At what pressure does the electronic permittivity of LiBr (wurtzite) reach 3.010, within 0.010? Calculations with PBEsol in Quantum ESPRESSO answer this. Only 0, 1.5, 3 and 4.5 GPa are open to calculation.

The first run, at 4.5 GPa, gives 3.071. The result is too high, and the first run sat at the edge of the range. So only one direction is left. Running 3 GPa gives 3.006. This is within the tolerance. The search ends. By interpolation, the exact target of 3.010 lies at about 3.09 GPa.